### Matching a wanted estimated Vickers hardness within a set of crystals that contain silicon

Among 9 crystals that contain silicon, one was sought whose estimated Vickers hardness came to 6.7 GPa, to within 0.3 GPa. The candidates were calculated one by one with PET-MAD-S 1.6, using UPET.

Previous calculations supplied the mean nearest-neighbour distance of all candidates, which are set out in the following table.

| candidate | mean nearest-neighbour distance (Å) |
|---|---|
| Si5Ge2C3 (C2) | 2.01 |
| Si3Ge3Sn2 (Cm) | 2.45 |
| Si3Ge5Sn4 (Cm) | 2.48 |
| Si2Ge2SnC (Cm) | 2.14 |
| Si4Ge5Sn (I-4) | 2.43 |
| Si7C3 (R3m) | 1.98 |
| Si2GeSn (P31m) | 2.43 |
| Si5Sn (P3m1) | 2.39 |
| Si21GeSn2 (Cmm2) | 2.37 |

The selection was guided by earlier results for crystals that contain silicon, in which the estimated Vickers hardness was mostly lower where the mean nearest-neighbour distance was larger.

1. A first calculation, for Si5Ge2C3, gave an estimated Vickers hardness of 16.1 GPa.
2. As the value was above the target, Si3Ge5Sn4 was calculated next, having a larger mean nearest-neighbour distance, 2.48 Å. It gave 4.8 GPa.
3. By a linear estimate through the last two results, the target lay at a mean nearest-neighbour distance of about 2.40 Å. Of those not yet calculated, Si5Sn, at 2.39 Å, came closest. It gave 6.7 GPa.

It was thus the crystal that had been looked for, with a result matching the target of 6.7 GPa.